I wanted to know at which share of K replaced by Cs the Poisson's ratio of KI (rock salt) reaches 0.286, within 0.001. I answered this with calculations using PBEsol in VASP. The answer has to come from runs at 0, 25, 50, 75 and 100 %, as I cannot run at any other setting.

My first run was at 25 %, and the result is 0.295. Too high, but from one run alone I could not tell which way to move. A second run at 75 % gives 0.304. Wrong direction. On the other side, at 0 %, the result is 0.286. With this result the search is finished, after three runs in total.

For reference, I give every run in the table below, in the order of calculation.

| share replaced (%) | Poisson's ratio |
|---|---|
| 25 | 0.295 |
| 75 | 0.304 |
| 0 | 0.286 |